## Searching crystals of three elements for a target maximum zone-centre phonon frequency without LO shift

There are 11 crystals of three elements to choose from. We want a maximum zone-centre phonon frequency without LO shift of 353.05 cm⁻¹, with a tolerance of 20.00 cm⁻¹. UPET computes one candidate at a time with PET-OMAD-S.

The bulk modulus of every candidate is known from earlier calculations. It is shown below.

| candidate | structure | bulk modulus (GPa) |
|---|---|---|
| Mg2BrCl3 | P-6m2 | 35.9 |
| K2AuSb | Cmcm | 17.3 |
| ZrSiS | P4/nmm | 130.6 |
| LiYS2 | R-3m | 51.2 |
| GaSbAs2 | Pm | 27.4 |
| ZnPbSe2 | R-3m | 61.8 |
| TaNbN2 | Pmm2 | 306.4 |
| WMoSi4 | Cmmm | 209.3 |
| ZrPdSn | half-Heusler | 123.1 |
| AlInP2 | R3m | 73.2 |
| ZrHfN2 | R-3m | 252.8 |

We limit the rule to crystals of three elements. For these, earlier results show that a higher bulk modulus mostly means a higher maximum zone-centre phonon frequency without LO shift. The next candidate is chosen accordingly.

1. The search begins with ZrHfN2. It gives 558.57 cm⁻¹.
2. This is too high. So a crystal with a lower bulk modulus comes next. That is ZrPdSn, with a bulk modulus of 123.1 GPa. It gives 193.37 cm⁻¹.
3. Draw a straight line through the last two points. It meets the target near a bulk modulus of 179.8 GPa. WMoSi4 is closest, at 209.3 GPa, and yields 419.58 cm⁻¹.
4. Too high. The next candidate needs a lower bulk modulus. We take ZrSiS, at 130.6 GPa. The result is 357.98 cm⁻¹.

This crystal fits. The search is complete after four runs.